We seek the biaxial strain in the (001) plane at which the volume per atom of ZnSe (zinc blende) equals 22.939 Å³ to within 0.040 Å³. The calculations use AM05 as implemented in SIESTA 5.4.2. Runs are limited to -2, -1, 0, +1 and +2 %, and no intermediate settings are available.

Starting at 0 %, we obtain 23.147 Å³.

Physically, stretching a crystal usually gives it more volume. As the value so far is too high, the next run was made with -2 %, which yields 22.772 Å³.

A straight line through the last two runs reaches the target at about -1.1 %. The nearest available setting is -1 %, which gives 22.963 Å³.

This agrees with the target of 22.939 Å³ within the tolerance, and the search ends after three runs.